The search concerns which of 10 crystals of four elements has a refractive index of 2.421 to within 0.030. Candidates are evaluated one by one using r2SCAN in the unnamed plane-wave code. Below, the candidates are given with the band gap known from earlier calculations.

| candidate | band gap (eV) |
|---|---|
| Ba2TiSiO6 (Fm-3m) | 2.61 |
| Ba2CuAgO3 (Cm) | 1.89 |
| ScAlSb2O6 (R3m) | 3.72 |
| Sr2Sb2S3O2 (C2/m) | 1.34 |
| Ba2TaAlO6 (Fm-3m) | 4.14 |
| La2HS2F (P-6m2) | 2.40 |
| Sr2NbAlO6 (Fm-3m) | 3.50 |
| Zr2HfTiO8 (I-42m) | 3.91 |
| InTlTeS4 (I-4) | 1.33 |
| MgCdGe2P4 (I-4) | 1.76 |

In previous results for crystals of four elements, the band gap and the refractive index tend to move in opposite directions, so a larger band gap is taken to indicate a lower refractive index when candidates are selected.

Zr2HfTiO8 is calculated first and gives 2.271. Since this result is too low, a crystal with a smaller band gap is selected next: Sr2NbAlO6, with 3.50 eV, which gives 2.058. This result for Sr2NbAlO6 runs counter to the rule of thumb, so the band gap cannot be the sole determining factor. The search continues with the remaining candidates. A smaller band gap is sought next because the value is too low, and La2HS2F, with a band gap of 2.40 eV, gives 2.429. The target of 2.421 is thus met by this crystal, and no further candidates were examined.